Using SevenNet with SevenNet-0, we search for the pressure at which the mean nearest-neighbour distance of CsLiAu2Cl6 (I-4m2) equals 2.636 Å within 0.001 Å. The runs are restricted to 0, 1.5, 3 and 4.5 GPa, and no other settings can be used.

We start at 4.5 GPa, which gives 2.613 Å.

Our value is too low. It is known that pressure usually brings the atoms closer together, so the search continues with 3 GPa. This gives 2.615 Å.

We are getting closer but have not yet reached the target. A run further on, at 1.5 GPa, gives 2.623 Å.

A straight line through the last two runs reaches the target at about −0.9 GPa. The nearest available setting is 0 GPa, which gives 2.636 Å.

That is within the tolerance, so the search finishes after four runs.